**Dependence of the band gap of KNbO3 (R3m) on biaxial strain in the (11-20) plane**

The biaxial strain in the (11-20) plane at which the band gap of KNbO3 (R3m) reaches 3.78 eV, within 0.02 eV, is sought by calculations with HSE06 in VASP. Before these calculations, the structures were relaxed with r2SCAN. Only the settings -2, -1, 0, +1 and +2 % are available for runs.

A value of 3.68 eV results from the initial run at 0 %.

The value falls short of the target. Since the direction is not known from a single run, a second run is made at -1 %, giving 3.51 eV.

A straight line through the last two runs reaches the target at about +0.6 %. The nearest available setting, +1 %, gives 3.73 eV.

The change was in the right direction but too small. A further step to +2 % is made and gives 3.78 eV.

The result at +2 %, 3.78 eV, is within the tolerance, so +2 % is taken as the answer.